The aim is to find the biaxial strain in the (100) plane at which YSc2N3 (P4/mmm) has a volume per atom of 12.3 Å³ (tolerance 0.1 Å³). Calculations were run with LDA in Quantum ESPRESSO 7.5. The available settings are limited to -1.5, -0.75, 0, +0.75 and +1.5 %.

Run 1 is at -1.5 % and gives 11.7 Å³. It is known that stretching a crystal usually gives it more volume. As the value at this point was too low, -0.75 % was chosen next and returned 11.9 Å³. A straight line through the last two runs reaches the target at about +0.75 %. The nearest available setting is +0.75 %, which gives 12.1 Å³. On a straight-line estimate the target falls at about +2.25 %, so the next run is at the nearest setting, +1.5 %. It gives 12.3 Å³. That lies close enough to 12.3 Å³, and the search stops after four runs.